The volume per atom of Zr2HfCN2 (I4mm) is calculated at several values of biaxial strain in the (001) plane with MACE-MPA-0 in MACE, until it reaches 12.59 Å³ to within 0.03 Å³. Calculations are available only at 0, +0.8, +1.6 and +2.4 %.

The search begins at 0 %, which gives 12.23 Å³. At this stage the result is too low. It is known that stretching a crystal usually gives it more volume, so the search moved to +1.6 %, which gave 12.53 Å³.

The change was in the right direction but insufficient. At +2.4 %, further along, the result is 12.68 Å³. Neither +1.6 % nor +2.4 % gives a result within the tolerance, although the target, 12.59 Å³, lies between them. The closer of the pair is +1.6 %, at 12.53 Å³. Interpolating linearly between them gives an estimate of about +1.92 %.